This memo describes a search for the biaxial strain in the (0001) plane at which WN (WC type) has a Fermi velocity of 7.30 ×10⁵ m/s, within 0.02 ×10⁵ m/s. Each run is a calculation with WC in SIESTA. Runs are possible at -1, 0, +1 and +2 % and at no other setting.

We start at 0 %, which gives 7.25 ×10⁵ m/s.

The result is too low. To see which way to move, a second run is made at -1 %, giving 7.33 ×10⁵ m/s.

The search ends without a setting inside the tolerance. Settings -1 % and 0 % are neighbours, and their results bracket 7.30 ×10⁵ m/s without either falling within range. Of the two, -1 % comes closest with 7.33 ×10⁵ m/s. Interpolating linearly between them puts the target at about -0.6 %.